Using VASP 6.6.1 with r2SCAN, a series of runs is made to locate the shear strain between [0001] and [1-100] at which the lattice thermal conductivity at 300 K of GaN (wurtzite) matches 230.60 W/(m K) to within 0.70 W/(m K). The available runs are restricted to 0, +1.5, +3 and +4.5 %.

At 0 %, the starting point, the result is 235.92 W/(m K).

Next is +3 %, which gives 228.33 W/(m K). It was chosen because the first run, at an extreme of the range, gave a value above the target, so only one side of the range was left to search.

Fitting a straight line to the last two results puts the target at roughly +2.1 %. The closest setting that can be used is +1.5 %, and it gives 231.90 W/(m K).

None of the available settings gives a result within tolerance. The nearest is +1.5 %, at 231.90 W/(m K). The target, 230.60 W/(m K), lies between the results for the neighbouring settings +1.5 % and +3 %, and a straight line between these reaches it at about +2.0 %.

The runs described above are listed in the table below in the order in which they were carried out.

```
strain (%)  lattice thermal conductivity at 300 K (W/(m K))
0                                                    235.92
3                                                    228.33
1.5                                                  231.90
```